Which of 12 crystals of space group I-42d has a band gap of 0.23 eV, within 0.05 eV? The band gap is calculated for one candidate at a time with WC in SIESTA. The mean nearest-neighbour distance of each candidate is known from previous calculations:

| candidate | mean nearest-neighbour distance (Å) |
|---|---|
| La4Sn2Pb | 3.2306 |
| GaAgTe2 | 2.6760 |
| InAlSb2 | 2.7145 |
| ZnSnSb2 | 2.7028 |
| CdCN2 | 1.4887 |
| MgGeAs2 | 2.5054 |
| ZnSnAs2 | 2.5027 |
| GaCuTe2 | 2.5937 |
| MgSnAs2 | 2.6324 |
| CdSnSb2 | 2.8205 |
| B2TeC | 1.8599 |
| MgSiAs2 | 2.4398 |

The choice follows a trend seen in earlier results for crystals of space group I-42d: where the mean nearest-neighbour distance is larger, the band gap is mostly smaller.

For CdCN2, the first candidate, the band gap comes out as 2.66 eV. Since the value is above the target, a candidate with a larger mean nearest-neighbour distance follows: CdSnSb2, at 2.8205 Å. Result: 0.00 eV. The straight line through the last two results reaches the target at a mean nearest-neighbour distance of about 2.7053 Å, and ZnSnSb2 (2.7028 Å) is closest among those left. It gives 0.00 eV. The result falls short of the target. Next is a crystal with a smaller mean nearest-neighbour distance, MgGeAs2 (2.5054 Å), which gives 0.52 eV. A linear estimate from the last two results gives a mean nearest-neighbour distance of about 2.6155 Å. The closest remaining candidate is MgSnAs2 (2.6324 Å), which yields 0.41 eV. To bring the value down, GaAgTe2 is taken next, with a larger mean nearest-neighbour distance of 2.6760 Å. It gives 0.24 eV. This is the crystal sought, and the search ends.